Which of 9 crystals that contain antimony reaches a maximum zone-centre phonon frequency without LO shift of 291.13 cm⁻¹ within 20.00 cm⁻¹? We answer this by calculating each candidate in turn with MACE-MPA-0+D3(BJ) in MACE 0.3.16.

Each candidate already has a calculated volume per atom, shown in the table.

```
candidate            volume per atom (Å³)
BiSb3Te3Se3 (Cm)                     29.4
Sb4Te4SeS (P2/m)                     29.5
Ca2InSbO6 (P4/mmm)                   13.5
GeSb2O5 (Cmc2_1)                     14.5
Sb2AsBr2Cl (Pmn2_1)                  28.7
Al4InSb4P (I-4)                      27.6
Al2InSb3 (P3m1)                      30.7
Sb2TeSeS (R3m)                       26.6
Pb4BiSb3O14 (R-3m)                   14.5
```

Earlier work on crystals that contain antimony shows the maximum zone-centre phonon frequency without LO shift mostly falling as the volume per atom rises, so candidates with a larger volume per atom are expected to have a lower maximum zone-centre phonon frequency without LO shift. Ca2InSbO6 comes first and gives 789.17 cm⁻¹. The result exceeds the target. We therefore pick Al4InSb4P, whose volume per atom is larger at 27.6 Å³, and obtain 377.14 cm⁻¹. A linear estimate from the last two results suggests a volume per atom of about 30.5 Å³. Among those left, Al2InSb3 is closest with 30.7 Å³. Its result is 303.42 cm⁻¹. This crystal meets 291.13 cm⁻¹, and the search concludes.